## Choosing the pressure for a set lattice parameter c in Nb2C (CdI2 type)

The question is which pressure brings the lattice parameter c of Nb2C (CdI2 type) to 4.8664 Å within 0.0040 Å. It is answered by runs with PBEsol in VASP. Runs are possible only at 0, 3, 6 and 12 GPa.

The first run is at 0 GPa and gives 4.9455 Å. So far the value is too high. It is known that pressure usually shortens the lattice parameters. This points to 3 GPa as the next setting. The result is 4.9244 Å.

By a straight line through the last two results, the target lies at about 11.2 GPa. The nearest setting available is 12 GPa. There the result is 4.8674 Å. This meets the target of 4.8664 Å. The search took three runs.

Each run above appears in the table below. The rows follow the order of the runs.

| pressure (GPa) | c (Å) |
|---|---|
| 0 | 4.9455 |
| 3 | 4.9244 |
| 12 | 4.8674 |